# The density of CdS (wurtzite) as a function of share of Cd replaced by Hg

Calculations with PET-OMat-S in UPET were used to determine the share of Cd replaced by Hg for which CdS (wurtzite) reaches a density of 6.8 g/cm³, within 0.1 g/cm³. The available runs are restricted to 0, 33.3, 50, 83.3 and 100 %, and intermediate settings were not computed.

We started at 33.3 %, which gives 5.5 g/cm³. This is too low, and since one run does not show which way to go, we made a second run at 0 %, which gives 4.6 g/cm³. By a linear estimate from the last two results the target lies near 81 %, so the next run was at 83.3 %, the closest available, giving 6.7 g/cm³. The result falls within the tolerance, so no further runs are needed. In total the search took three runs.